Identifying a crystal with a given effective electron mass among crystals of space group P31m

To determine which of 8 crystals of space group P31m has an effective electron mass of 0.180 mₑ (tolerance 0.009 mₑ), successive r2SCAN+D3(BJ) calculations were performed in the unnamed plane-wave code, one candidate at a time.

The table below gives the band gap of every candidate as known from previous calculations.

| candidate | band gap (eV) |
|---|---|
| Ga12Te9Se2S | 0.76 |
| Al3In3SbAs3P2 | 1.27 |
| Al3Ga2InP6 | 1.86 |
| Ga6AsN5 | 1.50 |
| Zn3Hg3TeSe3S2 | 0.43 |
| AlGa2In3P6 | 1.48 |
| B6Sb5P | 0.94 |
| Zn3Hg3Te2Se3S | 0.41 |

The selection relied on a trend seen in earlier results for crystals of space group P31m, in which a larger band gap usually accompanies a larger effective electron mass. The initial candidate was Al3Ga2InP6, whose effective electron mass came out at 0.314 mₑ. With the result above the target, the search moved to Al3In3SbAs3P2, whose band gap is smaller at 1.27 eV, and obtained 0.107 mₑ. Fitting a straight line to the last two results suggests a band gap of roughly 1.48 eV. AlGa2In3P6, at 1.48 eV, is the closest of the candidates left and gave 0.173 mₑ. This crystal thus satisfies the target of 0.180 mₑ and concludes the search.